A search among crystals of two elements for a prescribed bulk modulus

Using VASP 6.6.1 at the PBE+D4 level, we calculate the bulk modulus of 14 crystals of two elements one at a time until a value of 13.50 GPa, within 3.00 GPa, is found. The candidates are listed below together with their mean nearest-neighbour distance, as obtained in earlier calculations.

```json
[
  {"candidate": "InSb", "structure": "wurtzite", "mean nearest-neighbour distance (Å)": 2.83},
  {"candidate": "MgBr2", "structure": "CdI2 type", "mean nearest-neighbour distance (Å)": 2.67},
  {"candidate": "InSb", "structure": "zinc blende", "mean nearest-neighbour distance (Å)": 2.83},
  {"candidate": "CsBr", "structure": "rock salt", "mean nearest-neighbour distance (Å)": 3.65},
  {"candidate": "AlAs", "structure": "wurtzite", "mean nearest-neighbour distance (Å)": 2.45},
  {"candidate": "AlP", "structure": "zinc blende", "mean nearest-neighbour distance (Å)": 2.36},
  {"candidate": "CsI", "structure": "rock salt", "mean nearest-neighbour distance (Å)": 3.86},
  {"candidate": "MgI2", "structure": "CdI2 type", "mean nearest-neighbour distance (Å)": 2.91},
  {"candidate": "HgTe", "structure": "zinc blende", "mean nearest-neighbour distance (Å)": 2.83},
  {"candidate": "CdO", "structure": "P4_2/mnm", "mean nearest-neighbour distance (Å)": 2.18},
  {"candidate": "GaP", "structure": "zinc blende", "mean nearest-neighbour distance (Å)": 2.35},
  {"candidate": "InP", "structure": "zinc blende", "mean nearest-neighbour distance (Å)": 2.55},
  {"candidate": "InAs", "structure": "wurtzite", "mean nearest-neighbour distance (Å)": 2.64},
  {"candidate": "CdO", "structure": "zinc blende", "mean nearest-neighbour distance (Å)": 2.21}
]
```

Earlier results for crystals of two elements indicate that those with a larger mean nearest-neighbour distance mostly have a lower bulk modulus, and this trend guides the choice of candidates.

GaP is calculated first and gives 85.94 GPa. Since the result lies above the target, the next candidate should have a larger mean nearest-neighbour distance. The choice is CsBr (3.65 Å), giving 11.57 GPa. The result agrees with 13.50 GPa within the tolerance, so this crystal is the one sought.